### Which of the crystals of three elements has the wanted volume per atom

The question was which of 12 crystals of three elements reaches a volume per atom of 25.0 Å³ within 1.0 Å³, and we answered it by calculating one candidate at a time with PBE in VASP.

The mean atomic mass, already known for every candidate, is listed below.

```
candidate         structure  mean atomic mass (u)
Sb2Te4O                R-3m                109.99
Be2CdO3              P4/mmm                 29.74
Al3In2As5             I-4m2                 68.52
ScBS3      cubic perovskite                 30.39
TiBrF3               I4/mcm                 36.95
Zr2Pb2O3             I4/mmm                 92.12
TaPtGe4                  Cm                111.09
Lu2SiBr2               P4mm                107.57
Sr3Ta2O              P6/mmm                106.79
NaTa3O2              P6/mmm                 99.64
TbW2Si3              P4/mmm                101.81
RuB2N3                 P3m1                 27.45
```

Among crystals of three elements, a higher mean atomic mass has mostly gone with a larger volume per atom in earlier results, and this guides which candidate to try. Starting with Lu2SiBr2, we obtain 43.1 Å³. This is too high, so we turned to a crystal with a lower mean atomic mass: Al3In2As5, whose mean atomic mass is 68.52 u, gives 25.7 Å³. The target, 25.0 Å³, is thus matched within the tolerance, and the search ends with this crystal after two runs.